At what pressure does the mean nearest-neighbour distance of Si2Ge3Sn2C (R3m) reach 2.370 Å, to within 0.001 Å? This is answered with a series of PET-OMat-S calculations in UPET. No intermediate settings are available, as runs are limited to 0, 1, 2 and 3 GPa.

Starting at 0 GPa gives a value of 2.391 Å. Because pressure usually brings the atoms closer together and the current value is too high, the workflow selects 1 GPa as the next setting. It returns 2.381 Å. A linear estimate from the last two results puts the target at roughly 2.1 GPa, so the next run is at 2 GPa. It gives 2.371 Å. The result is close enough to 2.370 Å, and the search stops here after three runs.